At which biaxial strain in the (001) plane does the in-plane stress of Li2CdSiO4 (C2/m) come to 2.21 GPa, within 0.50 GPa? The search answers this with PET-OMAD-S calculations in UPET 0.3.1. Calculations are available only at -2.4, -1.2, +1.2 and +2.4 %.

At -2.4 %, the first run gives -6.21 GPa.

A result that is too low calls for a change of setting. The change is chosen because more stretching needs more tensile stress. +1.2 % is taken next. It yields 2.53 GPa.

This is within the tolerance. The search ends here.

Interpolation between the runs puts exactly 2.21 GPa at about +1.07 %.